**Screening crystals of four elements for a chosen band gap**

The task is to find which of 13 crystals of four elements has a band gap of 2.1 eV, within 0.1 eV. The band gap is calculated one candidate at a time with G0W0@PBE in VASP. For the crystal structures, a relaxation with another method, PBEsol, was done first. The table below gives the mean atomic mass of each candidate, which was known in advance.

| candidate | structure | mean atomic mass (u) |
|---|---|---|
| Ga2InBN4 | Cm | 40.14 |
| Na2TaNbO6 | Fm-3m | 41.58 |
| Sc2GaInN4 | Pmmm | 41.31 |
| LiAgCO3 | P2_1 | 29.14 |
| ScZr2AuO6 | Pmm2 | 52.04 |
| Al3GaAs2P2 | P-4m2 | 45.31 |
| CsSnI2Br | P4/mmm | 117.06 |
| Cs2Ge2Br3Cl3 | Cm | 75.71 |
| Sc2GaInN4 | P2/m | 41.31 |
| Ga2Cu2SeS3 | C2 | 55.21 |
| KAlAgF5 | Pmmm | 33.62 |
| LaYIn2O6 | P3m1 | 55.35 |
| BaLiGaP2 | I-4m2 | 55.19 |

The choice is guided by earlier results for crystals of four elements: in those, a higher mean atomic mass mostly came with a smaller band gap. Starting with Ga2Cu2SeS3, the calculated band gap is 1.1 eV. Since the value falls short, the next candidate is Sc2GaInN4 (Pmmm), whose mean atomic mass of 41.31 u is lower. The result is 0.8 eV. The rule of thumb did not hold for Sc2GaInN4 (Pmmm), whose value moved away from the target. The mean atomic mass is only part of the picture, and the search goes on. Since the value falls short, the next candidate is LiAgCO3, whose mean atomic mass of 29.14 u is lower. The result is 3.8 eV. Drawing a straight line through the last two points, the target should lie near a mean atomic mass of 36.04 u. The closest remaining candidate is KAlAgF5 at 33.62 u, which gives 6.9 eV. Against expectation, the result for KAlAgF5 is further from the target. The mean atomic mass is evidently not the whole story, so the search continues. To lower the result, we chose Ga2InBN4, whose mean atomic mass is higher (40.14 u). This gives 2.1 eV. At 2.1 eV, the result for Ga2InBN4 is within the tolerance, and the search stops after five runs.